### Solution sheet: strain along [001] under uniaxial stress and the mean nearest-neighbour distance of V3Ga (Pm-3n)

The target is a mean nearest-neighbour distance of 2.4140 Å for V3Ga (Pm-3n), within 0.0030 Å. The setting to vary is the strain along [001] under uniaxial stress. Each run uses PET-OMat-S in UPET 0.3.1. The available settings are 0, +0.75, +1.5 and +2.25 %, and no others.

We begin at +1.5 % and get 2.4268 Å. This is too high. One run does not show which way to go. So a second run is made at +0.75 %. It gives 2.4450 Å. A straight line through the last two runs reaches the target at about +2.03 %. The nearest available setting is +2.25 %. It gives 2.4128 Å. This is within the tolerance of the target value. We stop here after three runs.

The table gives every run from above, in the order of calculation.

```
strain (%)  mean nearest-neighbour distance (Å)
1.5                                      2.4268
0.75                                     2.4450
2.25                                     2.4128
```